Which biaxial strain in the (0001) plane brings the band gap of Si3Ge3N8 (P-6) to its target value

For Si3Ge3N8 (P-6) we set out to find the biaxial strain in the (0001) plane at which its band gap reaches 4.26 eV, within 0.02 eV, by calculation with HSE06@PBE in GPAW. The geometries entering these calculations come from an earlier relaxation with PBE. Only the settings 0, +0.5, +1 and +1.5 % were available for runs, and no values between them have been computed.

We began at 0 % and obtained 4.50 eV. After the first run, made at an extreme of the range, came out too high, the direction of the search was fixed, and the following run at +1 % produced 4.26 eV. This lies within the tolerance, so the search ended here after two runs.